Using Quantum ESPRESSO 7.5 with LDA, we calculate the substitution energy of 8 germanium-doped crystals, one at a time, until one reaches 2.72 eV within 0.08 eV.

Earlier calculations give the change in volume per atom of each candidate, listed below.

```
candidate   crystal structure                                                               defect  change in volume (%)
NbCrAlC                P6_3mc                                           Ge-doped, cell of 32 atoms                 3.871
Al4Ga2As5P               P3m1                                           Ge-doped, cell of 36 atoms                 0.142
Sc2AlInO6                  R3                                           Ge-doped, cell of 40 atoms                 1.080
Al2AsP                  P-4m2                                           Ge-doped, cell of 32 atoms                 0.234
GaIn5As3P3               P3m1                                           Ge-doped, cell of 48 atoms                -0.469
GaIn5P6                    Pm                                           Ge-doped, cell of 24 atoms                -0.810
TaNbP2                   Imm2  Ge-doped, +0.5% biaxial strain in the (010) plane, cell of 36 atoms                 0.480
GaAlN2                   P3m1                                           Ge-doped, cell of 36 atoms                 1.106
```

We are guided by a trend from earlier results for germanium-doped crystals: a larger change in volume per atom mostly comes with a higher substitution energy.

The first result, for Ge-doped Al4Ga2As5P, is 1.76 eV. The value is too low, and Ge-doped GaAlN2, having a larger change in volume per atom of 1.106 %, is therefore examined. It gives 2.74 eV. This crystal fits the search, and no further candidates need to be checked.